## Finding the biaxial strain in its plane that gives NbSe2 (single layer) a desired maximum zone-centre phonon frequency without LO shift

At which biaxial strain in its plane does the maximum zone-centre phonon frequency without LO shift of NbSe2 (single layer) come to 297.08 cm⁻¹, within a tolerance of 2.00 cm⁻¹? To answer this, a series of PBE calculations was run in VASP. Calculations are available only at -2.4, -1.2, 0, +1.2 and +2.4 %, so the answer can be given only in terms of these settings.

A first calculation at 0 % gives a value of 285.21 cm⁻¹. This value is below the target, and to find out which way to proceed a second run is made at +1.2 %, which gives 276.61 cm⁻¹. A linear estimate based on the last two runs puts the target near -1.7 %. Since the closest setting available is -1.2 %, the run is made there, with a result of 293.21 cm⁻¹. Since the step moved towards the target but did not reach it, the next run goes further in the same direction, to -2.4 %, and returns 300.78 cm⁻¹. Since the target of 297.08 cm⁻¹ falls between the results at -2.4 % and -1.2 %, two adjacent settings, and neither is within the tolerance, the search concludes without a match. The nearer of the two is -2.4 %, which gave 300.78 cm⁻¹, and a linear interpolation suggests that the target would be reached near -1.8 %.